Among 8 crystals that contain hydrogen, one is sought whose band gap equals 4.216 eV to within 0.100 eV. Candidates are calculated one by one with PBEsol+D3(BJ) in VASP 6.6.1. Earlier calculations provide the following volume per atom for the candidates.

| candidate | volume per atom (Å³) |
|---|---|
| NaHS (Pbcm) | 15.4 |
| NaHS (P2_1/m) | 15.5 |
| NaHS (R3m) | 15.5 |
| KCdHCO3 (P-6m2) | 12.9 |
| MgAl2H8 (P-3m1) | 11.5 |
| LiHO (P4/nmm) | 7.9 |
| SrAlSiH (P3m1) | 17.6 |
| NaAlH4 (I4_1/a) | 10.3 |

Earlier results for crystals that contain hydrogen show that those with a larger volume per atom mostly have a smaller band gap. This guides the choice.

The search starts with SrAlSiH, which gives 0.322 eV. This is too low, so a crystal with a smaller volume per atom is next: LiHO, with 7.9 Å³. It gives 4.334 eV. Since the value is too high, the search moves to a larger volume per atom. NaAlH4, with 10.3 Å³, gives 4.268 eV. The target was 4.216 eV. This crystal meets it within the tolerance, so the search stops here.